Search over pressure for a prescribed change in volume per atom of H4CSN2 (Pnma)

We sought the pressure at which the change in volume per atom of H4CSN2 (Pnma) reaches −18.2 %, within 0.8 %, using rVV10 calculations in the unnamed code. Runs are available at 2, 4, 6 and 8 GPa and at no other settings.

At 4 GPa, the calculated value is −16.1 %. This is too high, and since a single run does not indicate which direction to take, a second run was performed at 6 GPa. It gives −20.1 %. No available setting meets the tolerance. The target, −18.2 %, lies between the results for the neighbouring settings 4 GPa and 6 GPa, of which 6 GPa comes closer, at −20.1 %. Interpolating linearly between them places the target at approximately 5.0 GPa.